Target: a minimum direct gap of 2.277 eV, within 0.200 eV. Candidates: 12 crystals of two elements. Method: PBE+D3 in GPAW, one candidate at a time. The crystal structures were relaxed with PBEsol before these calculations. Each candidate's mean atomic mass is already known. It is listed below.

\begin{tabular}{lrr}
\hline
candidate & structure & mean atomic mass (u) \\
\hline
BeSe & zinc blende & 44 \\
ZnS & wurtzite & 49 \\
SnC & zinc blende & 65 \\
Sn3N4 & P31c & 59 \\
SnO2 & rutile & 50 \\
LiCl & rock salt & 21 \\
CdS & wurtzite & 72 \\
SnS2 & I4/m & 61 \\
CdAs & Pbca & 94 \\
ZnSe & zinc blende & 72 \\
Si3N4 & P6\_3/m & 20 \\
SnO2 & P3\_121 & 50 \\
\hline
\end{tabular}

Earlier results for crystals of two elements show that those with a higher mean atomic mass mostly have a smaller minimum direct gap. This guides the choice.

1. The search begins with ZnSe, which gives 1.407 eV.
2. This is too low. So a crystal with a lower mean atomic mass is next: SnS2, with 61 u. It gives 0.201 eV.
3. SnS2 goes the wrong way. The mean atomic mass alone does not decide the result. We continue. Since the result lies below the target, we turn to a crystal with a lower mean atomic mass, namely BeSe (44 u), which yields 4.364 eV.
4. This is too high. So a crystal with a higher mean atomic mass is next: Sn3N4, with 59 u. It gives 0.357 eV.
5. Too low. We pick a candidate with a lower mean atomic mass, SnO2 (rutile) (50 u). The result is 1.013 eV.
6. The result is below the target. Next is ZnS, whose mean atomic mass is lower, at 49 u. It gives 2.289 eV.

The search is complete. This is the crystal it was looking for.